Which strain along [1-100] under uniaxial stress gives Sn2PbS3 (P-3m1) a mean nearest-neighbour distance of 2.869 Å, within 0.001 Å, is the question here, and calculations with PBEsol in GPAW settle it. Only the settings -2.25, -1.5, -0.75 and 0 % enter the calculations, so the answer must come from among them.

The first run, at 0 %, gives 2.881 Å. The search now has a value that is too high. Because stretching a crystal usually moves its atoms apart, it turns to -1.5 %, and this run produces 2.869 Å. This meets the target of 2.869 Å within the tolerance, so no further runs are needed.